In this exercise I search 13 crystals of space group P-4m2 for a band gap of 2.300 eV, within 0.050 eV, calculating one candidate at a time with HSE06@PBE in GPAW. For the structures themselves I relied on a prior relaxation with PBEsol.

I list the known mean atomic mass for each candidate here.

| candidate | mean atomic mass (u) |
|---|---|
| AlGa7Sb8 | 93.1 |
| SiSnC2 | 42.7 |
| Cd4Te3Se | 113.9 |
| Al2Ga2As3P | 56.1 |
| Be4Te3Se | 62.2 |
| Ga3AsP2 | 57.7 |
| Cs2Pb2I3Cl3 | 116.7 |
| Cs2Pb2Br3Cl3 | 102.6 |
| CsRbMgSe2 | 80.1 |
| Ba2Na2H3F3 | 38.1 |
| InAlSb2 | 96.3 |
| GeSnO4 | 42.6 |
| MgHgSe2 | 95.7 |

To pick candidates, I rely on what earlier results show for crystals of space group P-4m2: those with a higher mean atomic mass mostly have a smaller band gap.

For Cs2Pb2I3Cl3, the first candidate, I get a band gap of 1.974 eV.

I need a higher value, so I go to a crystal with a lower mean atomic mass. For Cs2Pb2Br3Cl3, with 102.6 u, I get 2.194 eV.

By a straight line through the two latest results, the target should lie at a mean atomic mass near 95.8 u. The remaining crystal closest to this is MgHgSe2 (95.7 u). Its result is 1.469 eV.

With MgHgSe2 I am further from the target than before, against the rule of thumb. Mean atomic mass is not all that matters here, and I keep searching. I need a higher value, so I go to a crystal with a lower mean atomic mass. For Be4Te3Se, with 62.2 u, I get 2.543 eV.

Since the value is too high, I move to CsRbMgSe2, whose mean atomic mass is higher at 80.1 u. The result is 2.295 eV.

It matches the target of 2.300 eV within the tolerance, so this is the crystal I was looking for.